Here is the question. At which biaxial strain in the (001) plane does the density of Tl4PbTe3 (I4/mcm) reach 8.698 g/cm³, within 0.020 g/cm³? We answer it with PET-MAD-S 1.6 calculations in UPET 0.3.1. There are runs at 0, +0.75, +1.5 and +2.25 %. Those are the only settings we can use.

We start at 0 %. The result is 8.743 g/cm³. Right now we are too high. From physics, stretching a crystal usually lowers its density. So the next run should use +0.75 %. That run gives 8.666 g/cm³. The target 8.698 g/cm³ is between two neighbouring settings, 0 % and +0.75 %. Each result is outside the tolerance. The closer of the two is +0.75 %, which gives 8.666 g/cm³. If we connect the two results with a straight line, it reaches the target at about +0.44 %.